This page tracks a search for the biaxial strain in the (001) plane that brings the minimum direct gap of Sr3Ti2O7 (I4/mmm) to 2.188 eV within 0.008 eV, with each run done in VASP at the PBE level. The settings open to us are -2, -1, 0, +1 and +2 %, and no runs are possible in between.

The search begins at +1 %, where the value is 2.137 eV. The value is too low, and one run cannot show which direction helps, so we add a run at -1 %, giving 2.209 eV.

A linear estimate based on the last two runs suggests about -0.4 %, so the next run is at 0 %, which comes out at 2.171 eV. No available setting gives a result within the tolerance. The target, 2.188 eV, falls between what -1 % and 0 % produce, and these two are neighbours in the range. Of them, 0 % comes closest at 2.171 eV. Interpolating linearly between the two results puts the target at roughly -0.4 %.